# Looking among crystals of three elements for a set minimum direct gap

Of 13 crystals of three elements, one is sought whose minimum direct gap is 1.359 eV, within 0.100 eV. Runs use vdW-DF-cx in SIESTA 5.4.2, one candidate after another. Relaxation of the structures was done first, with rev-vdW-DF2.

Below are the candidates and their already known mean atomic mass.

| candidate | structure | mean atomic mass (u) |
|---|---|---|
| GeSnSe2 | P2_1/m | 87 |
| WMoS4 | P-6m2 | 68 |
| AlB3N4 | Pm | 14 |
| Al3B5N8 | Pmm2 | 15 |
| Ge2Sb2Te5 | P-3m1 | 114 |
| In2BrCl | Amm2 | 86 |
| W2TeSe3 | C2/m | 122 |
| GaInTe2 | P3m1 | 110 |
| Mo4Te7S | Cm | 109 |
| Zr2SeS3 | P3m1 | 60 |
| B8PN7 | Fmm2 | 13 |
| Ge3Sn5O8 | P4mm | 59 |
| Sc3B5N8 | Pmm2 | 19 |

In earlier results for crystals of three elements, the minimum direct gap was mostly smaller where the mean atomic mass was higher. This rule, limited to crystals of three elements, informs the selection.

First candidate: GaInTe2. It gives 0.146 eV. Since the value is too low, Zr2SeS3 is chosen for its lower mean atomic mass of 60 u. Its result is 1.001 eV. Too low. The next candidate should have a lower mean atomic mass, so Ge3Sn5O8 (59 u) is tried. It gives 1.341 eV. The crystal matches the target of 1.359 eV, so no further crystals need checking.